I searched 13 crystals that contain copper for a mean nearest-neighbour distance of 2.6377 Å, allowing 0.0200 Å. The calculations were made with r2SCAN in VASP 6.6.1, one candidate after another.

For all candidates the mean atomic mass was already available, as follows:

```
candidate     structure  mean atomic mass (u)
CoCu5S8            R-3m                    45
In3CuAg2Sn2          Pm                   108
AlCu3        Cu3Au type                    54
NaCu4Sb2           R-3m                    74
CuAuBiSb           P3m1                   148
CuRu            WC type                    82
CsNa2CuSe2         P4mm                    67
GaCuSe2            R-3m                    73
Mg3Cu2Cl2O4      I4/mmm                    30
InCuO            P4_322                    65
Cu3AsSe4           Amm2                    73
Al4CoCu            C2/m                    38
Cu3AgP4Se4           Pm                    62
```

In earlier results for crystals that contain copper, the mean atomic masses and mean nearest-neighbour distances mostly rise together, a higher mean atomic mass going with a larger mean nearest-neighbour distance. I used this when choosing among the candidates.

For Cu3AgP4Se4, the first candidate, the result was 2.2470 Å. As the value was too low, I moved to In3CuAg2Sn2, whose mean atomic mass of 108 u is higher. It gave 2.7945 Å. A linear estimate from the last two results gives a mean atomic mass of about 95 u. The closest remaining candidate is CuRu, with 82 u, which gave 2.6190 Å. The target is met by CuRu, at 2.6190 Å, after three runs in all.